**Finding the biaxial strain in the (001) plane that sets the volume per atom of La2CuO4 (I4/mmm)**

Which biaxial strain in the (001) plane brings the volume per atom of La2CuO4 (I4/mmm) to 14.196 Å³ within 0.020 Å³? Runs with PBE in VASP answer this. We can only run the calculations at 0, +1, +2 and +3 %.

First run: 0 %, giving 13.725 Å³. The value so far is too low. Since stretching a crystal usually gives it more volume, the next setting is +1 %. It gives 13.885 Å³.

A linear estimate from the last two runs points to about +2.9 %. We run the nearest setting, +3 %, and get 14.203 Å³. This meets the target: +3 % gives 14.203 Å³. The search took three runs.

Below is the full list of runs, in the order they were made.

```json
[
  {"strain (%)": 0, "volume per atom (Å³)": 13.725},
  {"strain (%)": 1, "volume per atom (Å³)": 13.885},
  {"strain (%)": 3, "volume per atom (Å³)": 14.203}
]
```